# Strain normal to the plane of ZnO (wurtzite) as a function of biaxial strain in the (0001) plane

Problem: at which biaxial strain in the (0001) plane does the strain normal to the plane of ZnO (wurtzite) reach -1.035 %, within 0.100 %? Calculations with Tersoff in LAMMPS 22 Jul 2025 answer this. The calculations are restricted to the settings -1, -0.5, +0.5 and +1 %.

The first run, at -1 %, gives 0.988 %. The last result is too high, and a crystal that is stretched in a plane usually gets thinner across it. Accordingly, -0.5 % is tried next. It yields 0.498 %.

Fitting a straight line to the last two runs gives roughly +1.06 %. The closest setting is +1 %, where the value is -0.972 %. The tolerance is met, so no further run is needed.